We search 12 crystals that contain platinum for a transverse speed of sound of 2.224 km/s, within 0.060 km/s, calculating one candidate at a time with PBEsol in VASP 6.6.1. For each candidate, the volume per atom from earlier calculations is given in the table.

```
candidate	volume per atom (Å³)
TiCu4Pt (F-43m)	12.5
CePt (CsCl type)	21.5
AlPt5P (P4/mmm)	14.8
AgPtW2 (Pmm2)	15.4
TaAg2Pt2 (Cm)	15.8
BaGa3Pt (I4mm)	21.3
HfPt (CsCl type)	17.8
Al3NiPtIr (P4mm)	13.2
Al4Pt (I4/mmm)	15.5
PtRuW2 (Pmm2)	14.8
PtRh3 (Cu3Au type)	13.9
GaPt3 (I4/mcm)	14.7
```

Earlier results for crystals that contain platinum show that those with a larger volume per atom mostly have a lower transverse speed of sound. This trend guides the choice of candidates.

Starting with AgPtW2, the result is 2.364 km/s.

The value is too high, so we turn to Al4Pt, whose volume per atom is larger at 15.5 Å³. Its result is 2.758 km/s.

The result for Al4Pt moved away from the target, against the rule of thumb, so the volume per atom is not all that counts. The search continues. Being above the target, this calls for a larger volume per atom. HfPt, at 17.8 Å³, gives 1.377 km/s.

A linear estimate from the last two results places the target near a volume per atom of 16.4 Å³. The closest remaining candidate is TaAg2Pt2, at 15.8 Å³, with 2.216 km/s.

The crystal matches the target value 2.224 km/s within the tolerance, which ends the search.